**Selecting from crystals that contain aluminium by band gap**

This search looks through 12 crystals that contain aluminium for a band gap of 1.82 eV, within 0.07 eV. I ran WC calculations in GPAW for one candidate after another. The crystal structures were relaxed beforehand with PBE.

The table below lists the mean atomic mass of each candidate, which was already known.

```
candidate     structure  mean atomic mass (u)
AlIn5P6              Pm                  65.6
Al5Sb2AsP2           C2                  51.5
V4AlTe8           F-43m                  96.3
TiAl2Co2W          Imm2                  67.3
Al2Ga2SbAs3          Cm                  67.5
Al2Ga2AsN3         P3m1                  38.8
Al2InAs2P          Imm2                  58.3
LuAl2GaO6            R3                  39.5
AlGa2In3AsP5         P1                  61.7
AlInBi2            R-3m                 139.9
AlCu3             Fm-3m                  54.4
Al2GaInN4            P1                  36.8
```

Earlier results for crystals that contain aluminium show that those with a higher mean atomic mass mostly have a smaller band gap. I use this to guide the choice.

Starting candidate: TiAl2Co2W, result 0.00 eV. The result is below the target. Next came Al2GaInN4, with a lower mean atomic mass of 36.8 u, which gave 1.79 eV. With this result inside the tolerance, I have found the crystal, after two runs.